We search 11 crystals that contain molybdenum for a formation energy of -2.056 eV/atom, within 0.020 eV/atom. Each candidate is calculated in turn with PBE in VASP 6.6.1. The mean atomic mass of each candidate is already known. It is listed below.

| candidate | structure | mean atomic mass (u) |
|---|---|---|
| CrFeCoMo3B4 | Pm | 49.79 |
| TiAl6Mo | P4/mmm | 38.21 |
| CrMo3 | Fm-3m | 84.96 |
| Ta2V3Mo3 | Pmm2 | 100.32 |
| MoP4 | C2/c | 43.97 |
| Zr9Cr3NiMo | P6_3/mmc | 80.83 |
| IrMo | Pmma | 144.09 |
| Al5Mo | P6_322 | 38.48 |
| MgZnMo2O8 | P2 | 34.13 |
| Ta3Co2WMo3 | R3 | 125.82 |
| Cr2MoSi6 | C222 | 40.94 |

Among crystals that contain molybdenum, earlier results link a higher mean atomic mass to a higher formation energy in most cases. We use this to choose.

1. A first calculation on MoP4 gives -0.360 eV/atom.
2. The result exceeds the target. We move to MgZnMo2O8, with a lower mean atomic mass of 34.13 u, and get -2.064 eV/atom.

That is within the tolerance, so this crystal is the one sought. The search took two runs.